At which biaxial strain in its plane does the band gap of BiSbTe3 (single layer) reach 0.694 eV, within 0.020 eV? This is determined by calculations with PBEsol+D3(BJ) in GPAW. Relaxation of the structures had been done with LDA in advance. Calculations can be carried out at 0, +0.8, +1.6 and +3.2 % and at no other settings.

The search begins at 0 %, which gives 0.865 eV. The first run was made at an end of the available range and gave a value that was too high, so only settings on one side remain. +1.6 % was run next and gave 0.692 eV. The value is within the tolerance, and the search was stopped here, after two runs. For exactly 0.694 eV, interpolation between runs gives about +1.582 %.